This search goes through 15 crystals of four elements looking for a formation energy of −0.61 eV/atom, within 0.10 eV/atom. We run LDA in SIESTA 5.4.2 on one candidate at a time. Each candidate's mean atomic mass is known in advance, and the list is below.

| candidate | mean atomic mass (u) |
|---|---|
| Cs2TaNbO6 (P4/mmm) | 64 |
| Mg2SnPb2S5 (R3m) | 74 |
| Al2CuGeS5 (P3m1) | 39 |
| NbGeSnC (R3m) | 74 |
| Al4In4Sb5As3 (P3m1) | 88 |
| HfCoNiSi2 (Cccm) | 70 |
| HfTiN2Cl2 (Pmm2) | 54 |
| Hf2VWC4 (C2/m) | 80 |
| BaAg2AsP (I4mm) | 92 |
| Hf4Ge3Sn2C3 (P3m1) | 100 |
| CuAgPtSn (F-43m) | 121 |
| ZrNbTeS3 (P3m1) | 68 |
| BaNaTa2O6 (P4/mmm) | 62 |
| TaNbCN (R3m) | 75 |
| Sc4Ge2Te5Se3 (R3m) | 86 |

In earlier results for crystals of four elements, those with a higher mean atomic mass have tended to show a higher formation energy, and we use that to choose the next candidate.

The first candidate is Cs2TaNbO6, and it gives −2.89 eV/atom.

The result is below the target, so the next pick has a higher mean atomic mass. That is Hf4Ge3Sn2C3, with 100 u, and it gives 0.31 eV/atom.

That is too high, so we moved to a crystal with a lower mean atomic mass: Sc4Ge2Te5Se3, at 86 u. It gives −1.03 eV/atom.

That is too low, so we moved to a crystal with a higher mean atomic mass: BaAg2AsP, at 92 u. It gives −0.52 eV/atom.

So this is the crystal we were looking for, and the search ends after four runs.